Among 12 crystals that contain lanthanum, we look for an effective electron mass of 0.50 mₑ with a tolerance of 0.05 mₑ. The effective electron mass of each candidate is calculated with AM05 in SIESTA, one at a time. The structures used here are not relaxed with the same method. They were relaxed earlier with r2SCAN.

The table below lists the minimum direct gap for each candidate. These values come from earlier calculations.

| candidate | structure | minimum direct gap (eV) |
|---|---|---|
| LaLuTaNbO8 | P2 | 3.7 |
| La2LuAlO6 | P-6m2 | 3.5 |
| LiLaTa2O7 | I-4m2 | 2.4 |
| LaSc3O6 | Imm2 | 3.5 |
| LaYAl2O6 | I-42m | 3.6 |
| LaScB2Te6 | R-3 | 1.1 |
| La2ScAlO6 | P-6m2 | 3.3 |
| LaLuMgO4 | Aem2 | 4.0 |
| LiLaNb2O7 | I-4m2 | 1.7 |
| LaScB2S6 | R-3 | 2.0 |
| LaScO3 | P3m1 | 3.7 |
| Ba2LaNbO6 | C2/m | 3.2 |

For crystals that contain lanthanum, earlier results give a useful rule: when the minimum direct gap is larger, the effective electron mass is mostly larger too. The choice below follows this rule.

We start with Ba2LaNbO6, which gives 0.75 mₑ. Too high. Following the rule of thumb, we pick LiLaTa2O7, with a smaller minimum direct gap of 2.4 eV. The result is 0.50 mₑ. No further crystals need to be checked, because this result is within the tolerance. This crystal is the one that was looked for.